# Step by step: choosing the biaxial strain in the (0001) plane for a wanted volume per atom in Al4GaN5 (R3m)

The task was to find the biaxial strain in the (0001) plane that brought the volume per atom of Al4GaN5 (R3m) to 10.48 Å³, within 0.03 Å³. Each run was a PET-MAD-S 1.6 calculation done in UPET 0.3.1. We restricted ourselves to -1.6, -0.8, 0, +0.8 and +1.6 %, because no calculations could be carried out at any other setting.

The first run, at 0 %, gave 10.63 Å³. At this point the value was too high. We knew that stretching a crystal usually gives it more volume, so we chose -0.8 % as the next setting, on the side that this pointed to. It gave 10.48 Å³. That result fell within the tolerance of the target, and we ended the search after two runs.